For Hf2TiSe3S3 (Cm), the biaxial strain in the (001) plane is changed until the in-plane stress is -1.203 GPa, within 0.200 GPa. All runs are done with PET-MAD-S 1.6+D3(BJ) in UPET. Only the values -1.5, -0.75, +0.75 and +1.5 % can be sampled in the calculations.

A first run at -1.5 % yields -2.389 GPa.

The last value was too low. It is known that more stretching needs more tensile stress. This points to -0.75 % as the next setting. The run gave -1.200 GPa. This meets the target of -1.203 GPa within the tolerance. The search ends.